Among 16 crystals of three elements, we look for one with an elastic constant C12 of 25.2 GPa ± 4.0 GPa. Candidates are calculated one by one with revPBE+D3(BJ) in SIESTA.

From earlier calculations, the candidates have the following mean nearest-neighbour distances:

| candidate | structure | mean nearest-neighbour distance (Å) |
|---|---|---|
| ZnGeN2 | P3m1 | 1.89 |
| Rb2ICl | P4/mmm | 3.57 |
| ZnAl2S4 | spinel | 2.35 |
| Al3AsP2 | P3m1 | 2.36 |
| Al2CdS4 | spinel | 2.43 |
| H4NF | P6_3mc | 1.16 |
| Zn3Se2S | I-4m2 | 2.41 |
| In2SeS | P-3m1 | 2.62 |
| Cd3Se2S | I-4m2 | 2.60 |
| MgSnN2 | R3m | 2.06 |
| ZnSnN2 | P3m1 | 2.05 |
| Mg3Se2S | I-4m2 | 2.51 |
| ZnSiN2 | P3m1 | 1.78 |
| Ga2SeS | P-3m1 | 2.43 |
| MgGeN2 | R3m | 1.89 |
| ZnSiN2 | R3m | 1.78 |

For crystals of three elements, a larger mean nearest-neighbour distance has mostly gone with a lower elastic constant C12 in earlier results, and the choice follows this. Starting with MgSnN2, the calculation gives 86.7 GPa. Too high, so next a crystal with a larger mean nearest-neighbour distance: In2SeS, at 2.62 Å. It gives 24.9 GPa. This is the crystal sought, and the search stops here after two runs.